Let us ask at what biaxial strain in the (0001) plane the band gap of AlInO3 (P6_3/mmc) equals 3.93 eV, allowing a tolerance of 0.01 eV. The answer comes from calculations with G0W0@PBE, made in VASP. All crystal structures were first relaxed with a different method, namely PBEsol, and then used in these calculations. Calculations are available only at the following settings: -0.5, 0, +0.5 and +1 %.

The search starts at +0.5 %, where the calculation gives 4.00 eV.

The value is too high. Since one run alone does not show which way to go, we make a second at +1 %, which gives 3.93 eV.

That is within the tolerance, and the search stops here.